The aim is to find which of 13 crystals of space group C2/m has an effective hole mass of 2.614 mₑ, within 0.100 mₑ. The effective hole mass is calculated for one candidate at a time with rev-vdW-DF2 in VASP 6.6.1. The candidates and their minimum direct gaps, taken from earlier calculations, are as follows.

```
candidate,minimum direct gap (eV)
W2TeSe3,1.131
GaTe,0.673
Bi6Te7Se2,0.306
SnPO3,2.049
InSe,1.018
GeSnBi4Te8,0.398
Bi6Te3Se4S2,0.678
FeTe2C2N2,0.764
BiBr,0.572
Pt3SnS8,1.073
NiPO3,0.955
MnPO3,2.182
BiCl,0.457
```

For crystals of space group C2/m, a larger minimum direct gap has in earlier results usually been accompanied by a larger effective hole mass. The next candidate was selected accordingly.

The search begins with BiBr, which gives 0.435 mₑ.

The result lies below the target, so MnPO3, whose minimum direct gap is larger at 2.182 eV, is calculated next. It yields 2.655 mₑ.

Its value lies within the tolerance, and it is thus the crystal sought.